# Ga2InN3 (P-3m1): the strain along [11-20] under uniaxial stress that gives a chosen minimum direct gap

At which strain along [11-20] under uniaxial stress does the minimum direct gap of Ga2InN3 (P-3m1) reach 0.989 eV, within 0.005 eV? Calculations with PBE in VASP answer this. Calculations can be done at -2, -1, 0, +1 and +2 % and at no other setting.

The first value, obtained at 0 %, is 1.066 eV.

This is too high, and one run does not show which way to go, so a second run is made at -1 %. It gives 1.085 eV.

Moving the other way, since the last step led away from the target, the next run at +1 % gives 1.029 eV.

The last two runs, joined by a straight line, point to about +2.4 %. At +2 %, the nearest setting available, the result is 0.991 eV.

This is within the tolerance, and the search ends.